Question: which biaxial strain in the (0001) plane gives Al2GeSnO6 (R3) a density of 5.333 g/cm³, within 0.010 g/cm³? It is answered by runs with MACE-MPA-0 in MACE. Only the following settings are available: -1.2, 0, +1.2 and +2.4 %.

To begin, +1.2 % is tried, giving 5.237 g/cm³. Known from physics: stretching a crystal usually lowers its density. With the current value too low, the search moves to 0 % and obtains 5.327 g/cm³. This is within the tolerance, so the search ends here.